At which thickness of a film with (010) faces does Ga (Cmce) have a work function of 4.14 eV, within 0.02 eV? Calculations with PBE in SIESTA provide the answer. Runs exist for 3.9, 7.8, 11.7 and 15.6 Å and for no other settings, so the question has to be answered on this grid.

The first run, at 15.6 Å, gives 4.37 eV. Since the first run, made at the end of the range, gave a value that was too high, every setting that could lower it lies on the same side. We take 11.7 Å next and find 4.24 eV.

The last step went the right way but not far enough, so the next run is at 7.8 Å, further on. It gives 4.15 eV. This is within the tolerance of the target, so the search ends here.

For reference, the runs described in this section are gathered below, listed in the order in which they were performed.

```
thickness (Å)  work function (eV)
15.6                         4.37
11.7                         4.24
7.8                          4.15
```